The goal is to find, among 12 crystals of space group I-42d that contain tellurium, one with a band gap of 2.736 eV to within 0.070 eV. We compute the band gap candidate by candidate, using HSE06 in the unnamed plane-wave code.

From earlier calculations we already know the formation energy of each candidate:

```
candidate  formation energy (eV/atom)
MgZnTe2                        −0.820
Lu2GeTe                        −0.713
In2GeTe                        −0.221
NaAlTe2                        −0.826
NaGaTe2                        −0.713
Ga2GeTe                        −0.253
GaAgTe2                        −0.402
GaCuTe2                        −0.427
HgZnTe2                        −0.446
AlAgTe2                        −0.499
ZnBeTe2                        −0.549
MgHgTe2                        −0.652
```

Going by earlier results for crystals of space group I-42d that contain tellurium, those whose formation energy is higher mostly have a band gap that is smaller. That steers the next pick.

1. We start with NaGaTe2, whose band gap comes out as 2.320 eV.
2. The result lies below the target. The next candidate therefore has a lower formation energy, namely MgZnTe2 at −0.820 eV/atom, and gives 2.696 eV.

Here we have it: this crystal is the one we wanted.